The task: find, among 16 crystals of three elements, a crystal whose volume per atom is 31.2 Å³ within 1.0 Å³. We run PBE in VASP 6.6.1, one candidate at a time.

The mean atomic mass of each candidate is already known and listed here.

| candidate | mean atomic mass (u) |
|---|---|
| NaSr2Sn3 (R-3m) | 92 |
| LuHfO2 (P4/mmm) | 96 |
| GaAgI3 (P-6m2) | 112 |
| B3Sb2P (P4/mmm) | 51 |
| Al2BN3 (P4/mmm) | 18 |
| InHgSe (P4/mmm) | 131 |
| MnCrAs (P4/nmm) | 61 |
| K3CoF6 (Fm-3m) | 29 |
| ZrHfSe3 (R-3m) | 101 |
| DyMgF (P4mm) | 69 |
| LiPS3 (P-6c2) | 27 |
| Nb2MoN3 (P-62m) | 54 |
| NdPbI4 (F-43m) | 143 |
| InC3S (Pm-3m) | 37 |
| K3CO (Pm-3m) | 29 |
| Zr5AlN6 (P-6m2) | 47 |

Earlier results for crystals of three elements show that those with a higher mean atomic mass mostly have a larger volume per atom. We use this to choose the next candidate.

1. The first candidate is NdPbI4, and its volume per atom comes out as 37.7 Å³.
2. Too high. We move to a lower mean atomic mass and take GaAgI3, with 112 u, which gives 38.5 Å³.
3. That run for GaAgI3 moved away from the target. Mean atomic mass does not settle it by itself, and we carry on. Since that is too high, we choose NaSr2Sn3, with a lower mean atomic mass of 92 u, and obtain 30.6 Å³.

This is the crystal we were after, found after three runs.